This search aims to identify, among 14 crystals of space group I4/mmm, one whose volume per atom equals 30.5 Å³ within 0.8 Å³. The volume per atom of each candidate is computed individually with PBE+D3(BJ) in the unnamed code.

The following table lists the candidates with their previously known mean atomic mass.

\begin{tabular}{lr}
\hline
candidate & mean atomic mass (u) \\
\hline
Se3Br & 79 \\
In & 115 \\
Al2Cu & 39 \\
I & 127 \\
PbSe & 143 \\
Na & 23 \\
Pb & 207 \\
Sn & 119 \\
Al & 27 \\
TiAl3 & 32 \\
CaF4 & 23 \\
Cu & 64 \\
Tl & 204 \\
PCS4 & 29 \\
\hline
\end{tabular}

The choice of the next candidate is guided by earlier results for crystals of space group I4/mmm, in which a higher mean atomic mass is mostly accompanied by a larger volume per atom.

1. The first calculation concerns Al2Cu. Its volume per atom comes out at 15.5 Å³.
2. To bring the result up, a candidate with a higher mean atomic mass is needed. The next calculation is for PbSe, with a mean atomic mass of 143 u, and gives 28.9 Å³.
3. Since the value falls short of the target, the next candidate should have a higher mean atomic mass. The calculation for Tl, whose mean atomic mass is 204 u, gives 29.3 Å³.
4. This is below the target, so a crystal with a higher mean atomic mass is taken next. The choice is Pb, whose mean atomic mass is 207 u, and it gives 30.5 Å³.

With this result inside the tolerance, the search identifies this crystal as the one sought.